We look for the strain along [0001] under uniaxial stress that brings the band gap of B2PN (P3m1) to 1.036 eV (tolerance 0.020 eV), using GFN1-xTB in tblite. Runs are possible only at 0, +1, +2 and +3 %.

At +2 %, the first result is 1.090 eV. The value lies above the target, and a single point gives no direction. We therefore try +1 % and get 1.146 eV.

The last two runs, joined by a straight line, point to about +3.0 %. The next run, at +3 %, the nearest available setting, gives 1.006 eV. No setting reaches 1.036 eV within the tolerance. +2 % and +3 % are neighbours, and their results bracket the target, but neither lies within the tolerance. The closest is +3 %, with 1.006 eV. A straight line between the two results reaches 1.036 eV at about +2.6 %.